# The biaxial strain in its plane required for a prescribed band gap in MgCdCl4 (single layer)

This search targets a band gap of 4.21 eV (within 0.01 eV) for MgCdCl4 (single layer) by varying the biaxial strain in its plane. All runs use RPBE in SIESTA 5.4.2. Only the settings 0, +0.8, +1.6 and +3.2 % could be computed, so the answer has to be chosen from among them.

The initial run at 0 % gives a value of 4.24 eV. I began at an extreme of the setting range and obtained a value above the target. That left settings on one side only, and I continued with +1.6 %, which yielded 4.16 eV. A linear estimate from the last two points gives about +0.60 %. I therefore run at +0.8 %, the nearest available setting, and get 4.20 eV. The result agrees with 4.21 eV within the tolerance, which concluded the search. In total I made three runs.